**A prescribed band gap for WSe2 (P6_3/mmc) and the number of layers required to reach it**

The number of layers at which the band gap of WSe2 (P6_3/mmc) attains 1.767 eV, to within 0.040 eV, is to be determined. For this purpose, calculations are carried out with HSE06@PBE using GPAW 26.7.0. Prior to these calculations, the structures had been relaxed with PBE+D3(BJ). The settings open to calculation are restricted to 1, 2, 3 and 4 layers.

A value of 1.434 eV results from the first run, at 4 layers. The first run was made at the outermost setting available, and the value it gave lies below the target. Only settings on one side therefore remain, and the next run is made at 3 layers, which gives 1.515 eV. The last step went in the right direction but not far enough, so the next run is made at 2 layers. It gives 1.744 eV. This value lies within the tolerance of the target, so the search is concluded after three runs.